**Tuning the maximum zone-centre phonon frequency without LO shift of KCl (rock salt) by pressure**

At which pressure does the maximum zone-centre phonon frequency without LO shift of KCl (rock salt) reach 194 cm⁻¹, within 4 cm⁻¹? We answer this with PBEsol calculations in VASP. The settings available for the runs are 0, 2, 4 and 8 GPa, and no others.

At 0 GPa, the first result is 139 cm⁻¹. The value from the first run, made at the extreme setting, is too low. With only one direction left, we take 4 GPa next. The result is 193 cm⁻¹. This is within the tolerance, so the search ends here.